**Fe3SO6 (R3): setting the maximum atomic spin moment by varying the pressure**

The question is at which pressure the maximum atomic spin moment of Fe3SO6 (R3) reaches 3.516 μB, within 0.010 μB. This is answered by calculations with PBEsol in GPAW. Runs can only be performed at the following settings: 0, 5, 10 and 15 GPa.

The initial run was done at 15 GPa and yields 3.401 μB.

5 GPa was taken next, giving 3.487 μB. This follows because the first run, made at an extreme setting, was too low, so only settings on one side were left.

From a straight line through the two most recent results, the target should be met near 1.6 GPa. The run was made at 0 GPa, the nearest possible setting, giving 3.547 μB.

The search ends without a match. The settings 0 GPa and 5 GPa are neighbours and bracket the target of 3.516 μB, yet both results lie outside the tolerance. 5 GPa comes closest, giving 3.487 μB, and linear interpolation places the target at about 2.6 GPa.

The table below lists every run mentioned above, in the sequence in which the runs were made.

```
pressure (GPa)	max. spin moment of an atom (μB)
15	3.401
5	3.487
0	3.547
```